### Finding the strain along [001] under uniaxial stress that gives SiGe3Sn2N8 (Pm) a chosen minimum direct gap

For SiGe3Sn2N8 (Pm), which strain along [001] under uniaxial stress gives a minimum direct gap of 1.878 eV, within 0.006 eV? We answer this with calculations in GPAW 26.7.0, using r2SCAN. Calculations can be run only at the following settings: -2, -1, 0, +1 and +2 %.

The first run, at 0 %, gives 1.913 eV. Too high, then. Since one run alone does not indicate the direction, we make a second at -1 % and obtain 1.937 eV. Drawing a straight line through the last two results, we expect the target at about +1.5 %. The nearest setting we can use is +1 %. It gives 1.876 eV. The value lies inside the tolerance, so the search finishes with three runs.